### Which biaxial strain in the (001) plane gives AlInP2 (P-4m2) the minimum direct gap we want?

At which biaxial strain in the (001) plane does the minimum direct gap of AlInP2 (P-4m2) reach 2.319 eV, within 0.004 eV? I answer this with G0W0@PBE calculations in ABINIT 10.8.3. Before these calculations, I relaxed the crystal structures with a different method, PBE. I can only run the calculations at -1, -0.5, 0, +0.5 and +1 %, so the answer must be picked from these settings.

The first calculation is at 0 %. It gives 2.280 eV. Since the result is too low and one run shows no direction, I add a run at −0.5 %. It gives 2.299 eV. By a straight line through the two most recent points, the target lies at about −1.03 %. At −1 %, the closest setting I can use, I get 2.318 eV. Close enough: the search finishes here, after three runs in total.